### Choice of pressure for a target lattice parameter c in TiWO5 (I4mm)

The task in this entry is to find the pressure at which the lattice parameter c of TiWO5 (I4mm) comes to 7.9401 Å, with a tolerance of 0.0600 Å. I use vdW-DF-cx in SIESTA. Calculations can be done at 0, 4, 8, 12 and 16 GPa and at no other settings.

At 0 GPa the result is 9.1798 Å. I next try 8 GPa, because the current value is too high and pressure usually shortens the lattice parameters. The run gives 8.6967 Å.

The linear estimate through the last two points is 20.5 GPa. Taking the nearest available setting, 16 GPa, I obtain 7.9001 Å. With this value inside the tolerance, the search is complete after three runs.